At what biaxial strain in the (001) plane does the density of CoNi3 (Cu3Au type) come to 8.699 g/cm³, within 0.009 g/cm³? The runs below, done with MEAM in LAMMPS, answer this. I should say that runs are possible at 0, +0.8, +1.6 and +2.4 % and at nothing in between.

At 0 %, the first calculation gave 8.879 g/cm³. The value so far is too high. Since stretching a crystal usually lowers its density, the next setting belongs on the side that corrects this, so I tried +1.6 %, which gives 8.762 g/cm³. A linear estimate from the last two runs gives about +2.46 %. The next run was therefore at +2.4 %, the nearest available setting, with a result of 8.705 g/cm³. That meets the target within the tolerance, so there was no need to go further. In all, the search used three runs.